# Searching crystals of space group Ibam for a target density

Which of 11 crystals of space group Ibam had a density of 4.640 g/cm³, within 0.100 g/cm³? To find out, we calculated the density of one candidate at a time, using r2SCAN+rVV10 in VASP 6.6.1. The mean atomic mass of each candidate was known beforehand and is listed below.

```
candidate  mean atomic mass (u)
GeSe2                      76.9
GeS2                       45.6
SiTe2                      94.4
SnS2                       60.9
GeTe                      100.1
SnSe2                      92.2
SiSe2                      62.0
CdCl2                      61.1
SiS2                       30.7
BeCl2                      26.6
BeBr2                      56.3
```

We used a trend seen in earlier results for crystals of space group Ibam: those with a higher mean atomic mass mostly had a higher density. This guided which candidate we picked.

The first candidate was GeS2, and its density came out as 2.971 g/cm³. Too low. We moved to a crystal with a higher mean atomic mass and chose SnSe2, at 92.2 u. Its result was 4.703 g/cm³. Its result fell within the tolerance of the target, and we ended the search after two runs.